I look among 13 crystals of four elements for one with a minimum optical phonon frequency of 135 cm⁻¹, within 5 cm⁻¹. Each candidate is calculated separately with PBEsol in ABINIT. For each candidate, the bulk modulus is known from earlier work, and I collect the values in the following table.

| candidate | structure | bulk modulus (GPa) |
|---|---|---|
| Al2GaAs2P | Cm | 76.0 |
| LiMgAgSn | F-43m | 58.2 |
| AlBAsN | R3m | 152.5 |
| Zn3CdSeS3 | P3m1 | 69.1 |
| ScAlGa2N4 | Cmmm | 229.6 |
| Al2GaPN2 | Cm | 142.3 |
| Zn3HgSe2S2 | P3m1 | 66.8 |
| ScAlGaN3 | P3m1 | 229.3 |
| GaInBP3 | P3m1 | 87.4 |
| InBAsP | Pmn2_1 | 88.7 |
| Ba2ZrSnO6 | P4/mmm | 157.4 |
| Zn3CdSe2S2 | P3m1 | 66.1 |
| Zn2CdTeS2 | P3m1 | 60.3 |

For crystals of four elements, a higher bulk modulus has mostly gone with a higher minimum optical phonon frequency in earlier results, and this guides my choice. I start with ScAlGa2N4. The calculation gives 141 cm⁻¹. Too high. The next candidate should have a lower bulk modulus, so I pick ScAlGaN3 (229.3 GPa), which gives 134 cm⁻¹. So this crystal is the one I wanted, and I stop here.